Which of 12 crystals of space group Pm-3m that contain selenium has a band gap of 2.50 eV, within 0.06 eV? This is answered by calculating the band gap of one candidate at a time, with HSE06@PBE in GPAW. Before these calculations, all structures were relaxed with a different method, PBEsol. The following table shows the mean atomic mass of all candidates, known in advance.

| candidate | mean atomic mass (u) |
|---|---|
| SrPb3Se4 | 128 |
| Ba4SeO3 | 85 |
| Ca4Se3S | 54 |
| Sr4Se3O | 75 |
| Sr4SeO3 | 60 |
| Sr4Te3Se | 102 |
| Ca4Se3O | 52 |
| Ca4SeS3 | 42 |
| Ca4TeSe3 | 66 |
| Ba4Se3O | 100 |
| Li8SeO3 | 15 |
| Sr3CaSe4 | 77 |

Among crystals of space group Pm-3m that contain selenium, earlier results suggest that the band gap mostly falls as the mean atomic mass rises. The search uses this to choose the next candidate.

First, Ba4Se3O is calculated. Its band gap is 2.70 eV. Too high, so the next choice is Sr4Te3Se, whose mean atomic mass is higher (102 u). The result is 2.53 eV. This crystal fits the search, and no further candidates are needed.